## The thickness of a film with (110) faces at which GaAs (zinc blende) reaches the wanted mean nearest-neighbour distance

To find the thickness of a film with (110) faces at which GaAs (zinc blende) has a mean nearest-neighbour distance of 2.438 Å (within 0.002 Å), I did a series of MACE-MPA-0 runs with MACE 0.3.16. I should mention that I'm limited to 4.1, 10.2, 16.3 and 22.4 Å, and runs at any other setting aren't possible.

Starting at 16.3 Å, I obtained 2.472 Å. That is above the target. To see which way the value moves, a second run was needed, and at 22.4 Å it gave 2.475 Å. The result got worse rather than better, so I tried the opposite direction with a run at 10.2 Å, which gave 2.468 Å. That step went the right way but not far enough, so I went further, to 4.1 Å, which gave 2.437 Å. That falls within the tolerance, so no further runs were needed.